At which pressure does the volume per atom of BN (zinc blende) come to 5.79 Å³, within 0.01 Å³? This is determined below with r2SCAN in GPAW. The settings considered here are restricted to 0, 4, 8, 12 and 16 GPa.

The search is begun at 0 GPa, where 5.87 Å³ is found.

It is known that pressure lowers the volume per atom. With the current value too high, the calculation was therefore repeated at 4 GPa, which yielded 5.81 Å³.

Although the value moved toward the target, it did not reach it, and the search is continued at 8 GPa, which gives 5.76 Å³.

Between the neighbouring settings 4 GPa and 8 GPa, the computed values pass the target of 5.79 Å³, but neither is within the tolerance. The smallest deviation is found for 4 GPa, at 5.81 Å³. Interpolating linearly between the two gives an estimate of about 5.6 GPa for the target.